The question addressed was at what strain along [1-100] under uniaxial stress the volume per atom of SiC (R3m) would be 10.43 Å³, with a tolerance of 0.01 Å³. It was answered by a series of MEAM calculations in LAMMPS. No settings other than 0, +1.5, +3 and +4.5 % could be used for the runs.

Starting at 0 %, the calculation gave a value of 10.35 Å³. The current value was too low, and because stretching a crystal usually gives it more volume, the search turned to the side this implied. At +1.5 % the result was 10.43 Å³. As this was within the tolerance, the search stopped at that point.